We searched among 17 crystals of four elements for one with a maximum zone-centre phonon frequency without LO shift of 259 cm⁻¹, within 20 cm⁻¹, calculating the maximum zone-centre phonon frequency without LO shift with SevenNet-l3i5 in SevenNet for one candidate at a time.

The table below lists the mean nearest-neighbour distance of each candidate, as known from earlier calculations.

| candidate | structure | mean nearest-neighbour distance (Å) |
|---|---|---|
| NbW3Si6Ge2 | C2/m | 2.64 |
| Zr2SnPbO6 | P4/mmm | 2.27 |
| Bi2SeCl2O | P-4m2 | 2.86 |
| Mg2ZnGeO4 | P4mm | 2.10 |
| Li2AgSbBr6 | Fm-3m | 3.02 |
| Sc2InAs2P | P-6m2 | 2.58 |
| NiPd3Ir2Si3 | Pm | 2.39 |
| MgZn3Cu2O6 | R3 | 1.98 |
| InAg9SnSb | P4mm | 3.00 |
| Na2TaNbO6 | Pmm2 | 2.07 |
| NaIn3P2Te2 | P-4m2 | 2.72 |
| HfSnPb2O6 | R3m | 2.14 |
| CaCdGeP2 | P6_3mc | 2.61 |
| Sr2AgAuO4 | C2/m | 2.19 |
| Al2GaInP4 | R3m | 2.40 |
| Ti2Ta4C3N3 | P-62m | 2.23 |
| MnBeSeS | Pmm2 | 2.27 |

Earlier results for crystals of four elements link a larger mean nearest-neighbour distance to a lower maximum zone-centre phonon frequency without LO shift in most cases, and this tendency served as a guide in choosing among them.

The initial calculation, for MgZn3Cu2O6, gives 491 cm⁻¹. The value exceeds the target, and we therefore selected NiPd3Ir2Si3, whose mean nearest-neighbour distance of 2.39 Å is larger. Its calculation gives 403 cm⁻¹. As the value lies above the target, the search continued with NbW3Si6Ge2, which has a larger mean nearest-neighbour distance of 2.64 Å and gives 422 cm⁻¹. The result for NbW3Si6Ge2 did not follow the expected trend and moved away from the target, a reminder that the mean nearest-neighbour distance is not all that matters. The search went on from there. As the value lies above the target, the search continued with Bi2SeCl2O, which has a larger mean nearest-neighbour distance of 2.86 Å and gives 250 cm⁻¹. With agreement within the tolerance, this crystal is the one sought, found after four runs.